Tuning V6CN5 (P2/m) to a set volume per atom through the biaxial strain in the (001) plane

For V6CN5 (P2/m), the biaxial strain in the (001) plane is changed until the volume per atom comes to 8.76 Å³, within 0.01 Å³. Method: PET-MAD-S 1.6. Program: UPET. Runs are available only at -1, 0, +1 and +2 %.

The search starts at 0 %. The result is 8.68 Å³. So far the value is too low. The search moves to +2 % because stretching a crystal usually gives it more volume. Result: 8.84 Å³. The last two runs, joined by a straight line, point to about +1.0 %. The closest available setting is +1 %, which gives 8.76 Å³. This is within the tolerance. The search ends.

All runs are listed below in the order in which they were made.

```
strain (%)  volume per atom (Å³)
0                           8.68
2                           8.84
1                           8.76
```